Calculations with PET-MAD-S 1.6 in UPET are used to find, among 10 crystals of four elements, one whose maximum zone-centre phonon frequency without LO shift is 689 cm⁻¹ within 20 cm⁻¹. Candidates are taken one at a time.

The following table lists the mean nearest-neighbour distance of the candidates, drawn from calculations carried out earlier.

| candidate | structure | mean nearest-neighbour distance (Å) |
|---|---|---|
| LuCuHgAs2 | P3m1 | 2.608 |
| MgCdSn2O6 | R3 | 2.065 |
| Sr2Ag2SbAs | P-6m2 | 2.924 |
| Zr2HfTiN4 | C2/m | 2.218 |
| Zn2SiGeN4 | Pc | 1.830 |
| Cs2LaTlCl6 | Fm-3m | 3.059 |
| AlGa3P2N2 | Cm | 2.047 |
| Ti3NbAl2N2 | P3m1 | 2.274 |
| ZrVSiGe | Pm | 2.529 |
| Sn2Bi2Te4Se | Cm | 2.964 |

Previous work on crystals of four elements shows that a larger mean nearest-neighbour distance usually goes with a lower maximum zone-centre phonon frequency without LO shift. Within crystals of four elements, this serves as a guide when choosing which candidate to calculate.

Beginning with Ti3NbAl2N2, the result is 597 cm⁻¹. The value is too low. A crystal with a smaller mean nearest-neighbour distance is taken next, MgCdSn2O6 (2.065 Å), and gives 638 cm⁻¹. Since the result falls short of the target, AlGa3P2N2 is chosen next for its smaller mean nearest-neighbour distance of 2.047 Å. Its value is 690 cm⁻¹. Being within the tolerance, this crystal satisfies the search, and no further candidates are examined.